At what biaxial strain in the (0001) plane does the volume per atom of TaCuS2 (P6_3mc) come to 16.1 Å³, to within 0.1 Å³? I looked for it with PET-OMAD-S, run in UPET. I can only run it at -3, -1.5, 0, +1.5 and +3 %.

The first run, at 0 %, gives 15.8 Å³. Right now the value is too low. Since stretching a crystal usually gives it more volume, I moved to +3 %. The value there is 16.4 Å³. From the last two runs, a linear estimate gives about +1.5 %. The closest available choice is +1.5 %. The result there is 16.1 Å³. This is close enough to 16.1 Å³. The search ends after three runs.